### Crystals that contain indium: finding a match for a target band gap

We're looking among 15 crystals that contain indium for one with a band gap of 1.076 eV, to within 0.100 eV. We work through them one by one, using SCAN in VASP. The structures themselves were relaxed beforehand with PBEsol. For guidance, this is the known mean atomic mass of each candidate:

| candidate | structure | mean atomic mass (u) |
|---|---|---|
| Sc3Ga4InN8 | P1 | 40.04 |
| In3AgSn | Cm | 114.21 |
| GaInSbP | I2_12_12_1 | 84.32 |
| InI | Cmcm | 120.86 |
| Al2In4As5P | Cm | 76.57 |
| ScIn3O6 | R3 | 48.54 |
| GaIn2P3 | P3m1 | 65.38 |
| In2SbP | R3m | 95.59 |
| ScInN2 | R3m | 46.95 |
| InAlSb2 | Pmn2_1 | 96.33 |
| Al5In2Sb7 | I-4m2 | 86.92 |
| InAg | C2/m | 111.34 |
| InSbTe2Se | Imm2 | 114.15 |
| GaIn3Sb4 | P-43m | 112.65 |
| In2PN | R3m | 68.66 |

So to pick the next candidate, we lean on what earlier results show for crystals that contain indium: those with a higher mean atomic mass mostly have a smaller band gap.

Our first calculation is for ScIn3O6, and it gives 2.743 eV. Too high. Next is InAlSb2, whose mean atomic mass is higher at 96.33 u, and it gives 0.630 eV. A straight line through the last two results puts the target at a mean atomic mass of about 86.24 u. The closest remaining candidate is Al5In2Sb7, at 86.92 u, and it gives 1.077 eV. This crystal fits, and the search ends after three runs.